Adjusting pressure to reach a target minimum direct gap in Li5BiO (F-43m)

Goal: find the pressure at which the minimum direct gap of Li5BiO (F-43m) equals 0.98 eV to within 0.04 eV. Method: HSE06@PBE calculations in GPAW. The structures used here are not relaxed with the same method. They were relaxed earlier with PBEsol. The available settings are 0, 2, 4 and 8 GPa. Values between them cannot be run.

The first run, at 0 GPa, gives 0.72 eV.
The result of the first run, made at the edge of the range of settings, was below the target. This leaves settings on one side only. Of these, 4 GPa is run next, with the result 1.18 eV.
The linear estimate from the last two runs is about 2.3 GPa. At 2 GPa, the nearest available setting, the result is 0.97 eV.
This lies within the tolerance around the target, and the search is complete after three runs.